**Band gap of SnPbBi2O6 (R32) as a function of pressure**

For SnPbBi2O6 (R32), the pressure is sought that gives a band gap of 1.52 eV, with a tolerance of 0.02 eV. All runs use mBJ in VASP 6.6.1. The structures used here come from an earlier relaxation carried out with PBEsol. Only the settings 0, 2.5, 5 and 7.5 GPa are available for the calculations.

At 0 GPa the first result is 1.70 eV. The first run used an end setting of the range and its result was too high, so only settings on one side remain. The next is 5 GPa, which gives 1.45 eV. Drawing a straight line through the two latest results puts the target near 3.6 GPa, so the next run is at 2.5 GPa. It gives 1.56 eV. Settings 2.5 GPa and 5 GPa are neighbours, and the target of 1.52 eV lies between their results. Neither result is acceptable. The closest is that for 2.5 GPa, namely 1.56 eV, and linear interpolation between the two suggests the target would be met at about 3.4 GPa.